# A search over the share of Sb replaced by Bi for a target volume per atom of InSb (zinc blende)

The question is this. At which share of Sb replaced by Bi does the volume per atom of InSb (zinc blende) reach 37.11 Å³, within 0.20 Å³? Calculations with PET-OMAD-S in UPET will answer it. Only the settings 0, 25, 50, 75 and 100 % can be computed. Values between them are not available.

The first setting is 25 %. It gives 35.30 Å³. This is too low. One run does not show which way to go. A second run is therefore made at 75 %. It gives 37.06 Å³. This lies within the tolerance of the target, so the search ends.